Biaxial strain in the (0001) plane as a route to a target volume per atom in SiC (P6_3mc)

Calculations with PBE in GPAW serve to find the biaxial strain in the (0001) plane that brings the volume per atom of SiC (P6_3mc) to 10.838 Å³, to within 0.030 Å³. Calculations are available only at -1.6, -0.8, 0, +0.8 and +1.6 %, so the answer must be chosen from these settings.

Starting at 0 % gives 10.547 Å³. Because stretching a crystal usually gives it more volume, a value that is too low calls for a move to +0.8 %. That setting gives 10.699 Å³. A straight line through the two latest results gives about +1.53 % for the target. The nearest available setting, +1.6 %, yields 10.853 Å³. The target of 10.838 Å³ is thereby reached within the tolerance, after three runs in total.